## Dependence of the volume per atom of HfWSiC (R3m) on strain along [1-100] under uniaxial stress

The aim is to find the strain along [1-100] under uniaxial stress for which HfWSiC (R3m) has a volume per atom of 13.947 Å³, to within 0.009 Å³. Calculations with MACE-MPA-0, carried out in MACE 0.3.16, serve this purpose. Calculations can be performed only at the following settings: -2, -1, 0, +1 and +2 %.

An initial calculation at -1 % yields 13.995 Å³. The result so far is too high. The relation that stretching a crystal usually gives it more volume determines the side on which the search continues, and the calculation at -2 % yields 13.951 Å³. This agrees with the target within the tolerance, so no further calculation is required.